The task is to find the strain along a shortest lattice vector under uniaxial stress at which AgBiCl4 (single layer) has a film height of 3.187 Å, to within 0.006 Å. Calculations with PBEsol, run in VASP, are used for this. Runs can be carried out at 0, +1, +2 and +4 %, and at no other setting.

At 0 %, the starting point, the result is 3.220 Å. An extreme setting was used first, and the value it produced is above the target. Because no setting lies further out, the search proceeds inward to +2 %, which gives 3.159 Å.

A straight line through the last two points puts the target near +1.1 %. We run at +1 %, the nearest available setting, and obtain 3.190 Å. This is within the tolerance, so the search ends.